The aim was to find, among 13 cadmium-doped crystals, a crystal whose substitution energy equals 1.431 eV to within 0.060 eV. Each candidate was calculated in turn using PBEsol in GPAW 26.7.0.

The distance to the site's neighbours of each candidate, as obtained in earlier calculations, appears in the table below.

| candidate | crystal structure | defect | mean distance to neighbours (Å) |
|---|---|---|---|
| Al2InAsP2 | Imm2 | Cd-doped, cell of 30 atoms | 2.567 |
| Zn4HgTe5 | I-4 | Cd-doped, cell of 40 atoms | 2.788 |
| AlGa | Pm | Cd-doped, cell of 32 atoms | 2.945 |
| ZnGeO3 | R-3 | Cd-doped, cell of 40 atoms | 2.129 |
| AlCuRu | half-Heusler | Cd-doped, cell of 24 atoms | 2.490 |
| AlN | zinc blende | Cd-doped, cell of 54 atoms | 2.142 |
| Al | I4/mmm | Cd-doped, cell of 36 atoms | 2.897 |
| NaCuSe | P4/nmm | Cd-doped, cell of 24 atoms | 2.684 |
| LiYCu4 | F-43m | Cd-doped, cell of 24 atoms | 2.601 |
| Li2Si | R-3m | Cd-doped, cell of 24 atoms | 2.893 |
| Li3Al2 | R-3m | Cd-doped, +1% biaxial strain in the (0001) plane, cell of 35 atoms | 2.956 |
| LiGaTe2 | I-42d | Cd-doped, cell of 40 atoms | 2.780 |
| AlGa2In2As5 | R3m | Cd-doped, cell of 30 atoms | 2.562 |

In previous work on cadmium-doped crystals, crystals with a larger distance to the site's neighbours were found for the most part to have a lower substitution energy. This observation informed the order in which candidates were examined.

The first candidate, Cd-doped AlN, gave a substitution energy of 5.769 eV.

To lower the value, a candidate with a larger distance to the site's neighbours was selected. Cd-doped Al, with 2.897 Å, gave 0.477 eV.

A straight line through the last two results places the target at a distance to the site's neighbours of about 2.761 Å. Of the remaining candidates, Cd-doped LiGaTe2 (2.780 Å) comes closest, and it gave 0.931 eV.

A linear estimate based on the two latest results puts the target near a distance to the site's neighbours of 2.651 Å. The nearest remaining candidate is Cd-doped NaCuSe, with 2.684 Å, which yielded 0.897 eV.

The calculation for Cd-doped NaCuSe moved the result in the wrong direction, showing that other factors besides the distance to the site's neighbours play a part. The search went on. Since the value was too low, Cd-doped Al2InAsP2 was calculated next, its distance to the site's neighbours of 2.567 Å being smaller. The result was 0.854 eV.

Against expectation, Cd-doped Al2InAsP2 took the value further from the target. The distance to the site's neighbours therefore does not determine the outcome on its own, and the search proceeded. To raise the value, a candidate with a smaller distance to the site's neighbours was selected. Cd-doped AlCuRu, with 2.490 Å, gave 1.409 eV.

The calculation for Cd-doped AlCuRu gave 1.409 eV, which satisfies the target of 1.431 eV. In total, six runs were required.